Calculations with G0W0@PBE in VASP determine the biaxial strain in the (001) plane at which the minimum direct gap of MgO (rock salt) comes to 7.327 eV, within 0.040 eV. The structures used here are those relaxed with PBEsol. Settings other than -2.4, -1.2, 0, +1.2 and +2.4 % are not available.

The search begins at 0 %, giving 7.162 eV. Too low. One run gives no direction, so a second is made at +2.4 %: 6.717 eV.

By a straight line through the last two results, the target lies at about -0.9 %. Run at the nearest setting, -1.2 %: 7.324 eV. The target 7.327 eV is met within the tolerance, which ends the search after three runs.